I looked for the share of Rb replaced by Li at which RbI (rock salt) has a lattice parameter a of 7.14 Å, within 0.07 Å. The runs used PBEsol in VASP. We can only run it at 0, 25, 50, 75 and 100 %.

At 50 %, the result was 6.82 Å. That was below the target, and one run can't show the direction. A second run at 75 % gave 6.47 Å. A straight line through the two latest results hits the target near 27 %. The nearest setting is 25 %, and there the result was 7.09 Å. This lies within the tolerance of the target. The search took three runs.